Log: minimum direct gap of AlBP2 (P-4m2) as a function of pressure

Using r2SCAN in GPAW, I vary the pressure until the minimum direct gap of AlBP2 (P-4m2) is 0.945 eV to within 0.020 eV. I can only run the calculations at 0, 5, 10, 15 and 20 GPa.

The first run, at 0 GPa, gives 1.046 eV. My starting point was already at the end of the range, and the result there was too high. That leaves only one direction to go, so the next run was 5 GPa, which gave 0.954 eV. This one is within tolerance: 0.954 eV at 5 GPa, after two runs.